The biaxial strain in the (0001) plane that brings the volume per atom of Zn2SeS (P3m1) to 20.626 Å³ ± 0.050 Å³ is sought, using PBEsol in GPAW. Permitted settings for the runs are -0.8, 0, +0.8 and +1.6 %. Intermediate values are not available.

The search begins at 0 %, with a result of 20.732 Å³.

The current value is too high, and stretching a crystal usually gives it more volume. The search therefore moves to -0.8 %. The result there is 20.503 Å³.

Look at -0.8 % and 0 %. No other setting lies between them. The target of 20.626 Å³ falls between their results. But both results miss the tolerance. So the search ends with 0 % as the closest, at 20.732 Å³. Drawing a straight line between the two results gives about -0.37 %.